The aim is to find, by calculation with LDA in VASP, the biaxial strain in the (010) plane for which the density of TiVN2 (Pmm2) equals 6.10 g/cm³ within 0.01 g/cm³. Calculations are available at -1, 0, +1 and +2 % and at no other settings.

We begin at +1 %, where the calculation yields 5.93 g/cm³.

With the current result too low, the next step follows from the fact that stretching a crystal usually lowers its density. That step is 0 %, and its value is 6.02 g/cm³.

A straight line through the last two runs reaches the target at about -0.9 %. The nearest available setting is -1 %, which gives 6.11 g/cm³.

Since this falls within the tolerance, the search is complete.